**Determination of the biaxial strain in the (001) plane at which Li6ZnO4 (P4_2/nmc) attains a specified band gap**

The band gap of Li6ZnO4 (P4_2/nmc) is to be brought to 5.606 eV, within 0.007 eV, by adjusting the biaxial strain in the (001) plane. Each run is an mBJ calculation in VASP. The geometries were taken from an earlier relaxation with PBE. Results can be obtained at 0, +0.5, +1 and +1.5 % and at no other setting.

The initial run is made at +0.5 % and gives 5.559 eV. With the value too low and only one run available, the direction is unknown, and a second run at +1 % returns 5.513 eV. From the last two runs, a linear estimate puts the target at about −0.01 %. At 0 %, the nearest setting to this, the result is 5.608 eV. This falls within the tolerance of the target, so the search ends.